We searched for the share of C replaced by B that brings the lattice parameter c of Si3Ge2C (Cm) to 10.4264 Å within 0.0040 Å, using r2SCAN in the unnamed code. No setting other than 0, 8.33, 16.67 and 25 % can be run.

Starting at 16.67 %, we obtain 10.4096 Å. The value is too low. With only one point, the direction is unclear, so we try 0 %, which gives 10.3368 Å. That moved away from the target. Going the other way, to 25 %, gives 10.4263 Å. That is within tolerance, so no further run is needed. The search took three runs.